**Search over strain along [100] under uniaxial stress for a target mean nearest-neighbour distance of Ge7Sn (Amm2)**

For Ge7Sn (Amm2), the strain along [100] under uniaxial stress is varied until the mean nearest-neighbour distance comes to 2.471 Å within 0.001 Å. Method: PET-OMAD-S, program: UPET 0.3.1. Runs are possible only at the following settings: -2, -1, 0, +1 and +2 %.

A first run at 0 % gives 2.479 Å. Because stretching a crystal usually moves its atoms apart, and the value obtained so far is too high, the search was moved to −1 %. This run gave 2.475 Å.

A straight line through the last two runs reaches the target at about −2.0 %. The nearest available setting, −2 %, gives 2.471 Å. The value is within the tolerance, and the search was stopped here, after three runs.